Using PBE in Quantum ESPRESSO 7.5, we searched for the biaxial strain in the (0001) plane at which the density of Al3In5N8 (P3m1) equalled 5.851 g/cm³ within 0.010 g/cm³. Runs could be carried out only at -1.6, -0.8, 0, +0.8 and +1.6 %, so the search was restricted to these settings.

At -0.8 %, the first calculation gave 5.786 g/cm³. At this stage the value was too low. It is known that stretching a crystal usually lowers its density. The search therefore continued with -1.6 %, and the result was 5.853 g/cm³.

The result was close enough to 5.851 g/cm³, within the tolerance, and the search stopped here. Had we wanted exactly 5.851 g/cm³, interpolation between the runs suggested a setting of about -1.576 %.